We looked for a crystal among 12 crystals that contain gallium whose mean nearest-neighbour distance is 1.96 Å, within 0.03 Å, calculating one candidate at a time using SevenNet-l3i5 in SevenNet.

Below are the candidates with their mean atomic mass, a property known in advance.

```
candidate            mean atomic mass (u)
GaAlN2 (P4/mmm)                        31
Mg2Al3GaO8 (R-3m)                      23
LuGaIn2O6 (R3)                         57
GaIn2N3 (P3m1)                         57
GaIn2Bi2P (I-4m2)                     125
Zn3Al2GaIn3O12 (Cm)                    41
Ga3InN4 (P-43m)                        48
La3GaO (Pm-3m)                        100
Ga2BiP (R3m)                           95
Al2GaP3 (P3m1)                         36
Ga2CuAgTe2S2 (C2)                      79
La2AlGaO6 (I4/m)                       47
```

Within crystals that contain gallium, the mean atomic mass and the mean nearest-neighbour distance have mostly risen together in earlier results: a higher mean atomic mass, a larger mean nearest-neighbour distance. That helps decide where to look.

A first calculation for GaIn2Bi2P yields a mean nearest-neighbour distance of 2.72 Å.

That is too high, so a crystal with a lower mean atomic mass comes next: La2AlGaO6, with a mean atomic mass of 47 u. It gives 2.04 Å.

A linear estimate from the last two results points to a mean atomic mass near 38 u. The closest remaining candidate is Al2GaP3, at 36 u, which yields 2.37 Å.

The result for Al2GaP3 moved away from the target, against the rule of thumb, so the mean atomic mass is not all that matters. The search continues. Since the value is too high, the next candidate should have a lower mean atomic mass. That is Mg2Al3GaO8, at 23 u, and it yields 1.95 Å.

That matches the target of 1.96 Å, and the search ends with this crystal.